The task is to find the pressure at which YSb (rock salt) has a density of 6.662 g/cm³, within 0.030 g/cm³. The calculations are carried out with PET-OMAD-S in UPET 0.3.1. The runs are restricted to 0, 2, 4 and 6 GPa, and no other settings can be used.

The first run, at 0 GPa, gives 6.120 g/cm³. The value so far is too low. Since pressure raises the density, the next setting should be 2 GPa, which gives 6.301 g/cm³.

A straight line through the last two runs reaches the target at about 6.0 GPa. The nearest available setting is 6 GPa, which gives 6.644 g/cm³. This result is close enough to the target, so no further runs are needed.